### Searching crystals that contain boron for a given volume per atom

Target: a volume per atom of 25.720 Å³, within 0.600 Å³. Candidates: 10 crystals that contain boron. Each is calculated in turn with PBE+D3(BJ), using CP2K 2026.2. The table lists the known mean atomic mass of each candidate.

```
candidate  structure  mean atomic mass (u)
InBSb2         P-4m2                  92.3
AlBSbN           R3m                  43.4
Al2BAs3         P3m1                  48.3
LiBTe2          P3m1                  68.2
InBSbN          P3m1                  65.3
LiBO2           P3m1                  12.4
Al4B4P7N          Cm                  23.9
AlB3N4          Pmm2                  14.4
AlB3As4         Imm2                  44.9
BPTe4           I222                  92.0
```

Earlier results for crystals that contain boron show that those with a higher mean atomic mass mostly have a larger volume per atom. This guides the choice.

The search starts with LiBO2, which gives 7.430 Å³.

The value falls short of the target, so the choice moves to a higher mean atomic mass. InBSb2 (92.3 u) gives 25.897 Å³.

The search is over: this is the crystal sought. Total: two runs.